The aim is to find, among 13 crystals that contain platinum, one whose volume per atom equals 14.40 Å³ within 0.20 Å³. Candidates are calculated one at a time with MACE-MPA-0, using MACE 0.3.16. The mean atomic mass of each candidate is already known and is listed below.

| candidate | structure | mean atomic mass (u) |
|---|---|---|
| Al4Pt3Rh | R3 | 99.51 |
| AuPt | Cmmm | 196.03 |
| ScVPt2 | Amm2 | 121.51 |
| NiPt3Si4 | R3 | 94.53 |
| AgAuPt2 | P2/m | 173.75 |
| EuAlGa2Pt | Imm2 | 102.69 |
| MnCo6Pt | Fm-3m | 75.45 |
| FePd6Pt | P4/mmm | 111.18 |
| Fe2PtPb | F-43m | 128.49 |
| Co2Ni4PdPt | Pmmm | 81.77 |
| PdPt3Ir2Si3 | Amm2 | 128.93 |
| Ni5Pt | Cmmm | 81.42 |
| AlAgPtRu2 | I4mm | 106.41 |

For crystals that contain platinum, earlier results indicate that the volume per atom is mostly larger where the mean atomic mass is higher. This trend guides the search.

For Co2Ni4PdPt, the first candidate, the volume per atom comes out as 12.25 Å³.

This is below the target, so a crystal with a higher mean atomic mass is next: ScVPt2, with 121.51 u. It gives 16.55 Å³.

Drawing a straight line through the last two points gives a mean atomic mass of about 101.64 u for the target. EuAlGa2Pt, with 102.69 u, is the nearest of those left and gives 20.18 Å³.

With EuAlGa2Pt, the result departs further from the target, contrary to expectation. Factors other than the mean atomic mass therefore matter, and we continue. Being above the target, the result calls for a lower mean atomic mass. The next candidate, NiPt3Si4 at 94.53 u, gives 14.02 Å³.

Linear estimation from the last two results points to a mean atomic mass of about 95.03 u. We take Al4Pt3Rh, whose mean atomic mass of 99.51 u is the closest available, and obtain 14.49 Å³.

This crystal is therefore the one sought, found after five runs.